Search among 12 crystals that contain indium for a shear modulus of 54 GPa, tolerance 3 GPa. Method: LDA in VASP, one candidate per run.

Earlier calculations give the volume per atom of each candidate:

| candidate | volume per atom (Å³) |
|---|---|
| GaIn2P3 (I-4m2) | 23.00 |
| ScInCu2 (Heusler) | 15.25 |
| YAlIn2N4 (P2/m) | 11.81 |
| InP (zinc blende) | 24.81 |
| YScGaInN4 (P2/m) | 11.71 |
| ScInSe3 (P6_3/mmc) | 25.52 |
| ScInCu2O4 (C2/m) | 12.80 |
| In3As2P (I-4m2) | 26.58 |
| ScInCu2O4 (P-3m1) | 12.75 |
| In3AsP2 (P6_3mc) | 25.66 |
| ScIn3N4 (Pm-3m) | 11.97 |
| Al2InP3 (P3m1) | 21.63 |

Earlier results on crystals that contain indium are used here. In that group, the shear modulus is mostly lower where the volume per atom is larger.

GaIn2P3 is calculated first and gives 39 GPa. The result is below target. We move to a smaller volume per atom and pick Al2InP3 (21.63 Å³). Result: 42 GPa. By a straight line through the last two results, the target lies near 16.15 Å³ in volume per atom. ScInCu2 is closest at 15.25 Å³. It gives 54 GPa. The target was 54 GPa. This crystal meets it, so the search stops.